Using Quantum ESPRESSO with PBEsol, we search for the thickness of a film with (110) faces at which the band gap of InN (zinc blende) equals 1.13 eV within 0.04 eV. The runs are restricted to 3.5, 7.1, 10.6 and 14.1 Å, and no other settings can be used.

The first calculation is made at 10.6 Å and gives 0.42 eV. This lies below the target, and one point alone does not tell us which way to move. At 14.1 Å we obtain 0.30 eV. That moved the value away from the target. We therefore try the other side, at 3.5 Å, and obtain 1.14 eV. As this falls within the tolerance, we stop the search, having made three runs in total.